Choosing the biaxial strain in the (001) plane at which MnPd2 (Pnma) attains a required in-plane stress

This section looks for the biaxial strain in the (001) plane at which the in-plane stress of MnPd2 (Pnma) comes to 5.109 GPa (to within 0.600 GPa). The calculations use PBEsol in the unnamed code. A run may be requested at -2, -1, +1 and +2 %, but not at any other setting.

A first calculation at -1 % yields -3.138 GPa.

As things stand the result is too low. We know that more stretching needs more tensile stress, and this points towards +2 %. That setting gives 5.513 GPa.

This is within the tolerance of the target, and the search is complete.